There are 9 crystals that contain phosphorus to choose from. We look for one with a formation energy of −0.5332 eV/atom, within 0.0200 eV/atom. The formation energy is calculated with MACE-MPA-0+D3(BJ) in MACE, one candidate at a time. The following table gives the known mean atomic mass of every candidate.

\begin{tabular}{lrr}
\hline
candidate & structure & mean atomic mass (u) \\
\hline
In6SbAs4P & Cm & 95.1 \\
Hg2GeSnAsP3 & P1 & 95.0 \\
Al3InB2As4P2 & C2 & 48.3 \\
Al3AsP2 & Cc & 36.3 \\
NaCaIn3P4 & P-43m & 59.0 \\
Al3AsP2 & P3m1 & 36.3 \\
In4Sb3P & P-43m & 106.9 \\
In8As5P3 & P2 & 86.6 \\
Al2SbP & R3m & 51.7 \\
\hline
\end{tabular}

Earlier data on crystals that contain phosphorus help here. In these, the formation energy is mostly higher where the mean atomic mass is higher. This tells us which candidate to try.

The first candidate is In8As5P3. Its formation energy comes out as −0.1842 eV/atom.

The last result is too high. We therefore try Al3AsP2 (P3m1), whose mean atomic mass of 36.3 u is lower. This gives −0.5276 eV/atom.

The tolerance is met. We have found the crystal we were looking for.